The question is: what biaxial strain in the (0001) plane brings the minimum direct gap of ZnS (P6_3mc) to 2.266 eV, to within 0.007 eV? The calculations use LDA in SIESTA. The structures used here are not relaxed with the same method. They were relaxed earlier with r2SCAN. Only the following settings can be used in a run: -1.6, -0.8, 0, +0.8 and +1.6 %.

Run 1 is at +1.6 % and gives 2.022 eV.

The result of the first run, made at the edge of the range of settings, was below the target. This leaves settings on one side only. Of these, +0.8 % is run next, with the result 2.127 eV.

A linear estimate from the last two runs puts the target near −0.26 %. We use the closest available setting, 0 %. It gives 2.220 eV.

The result moved toward the target but did not reach it. So we go further, to −0.8 %, and get 2.246 eV.

The linear estimate from the last two runs is about −1.42 %. At −1.6 %, the nearest available setting, the result is 2.263 eV.

The value is close enough to the target of 2.266 eV, so no further run is needed.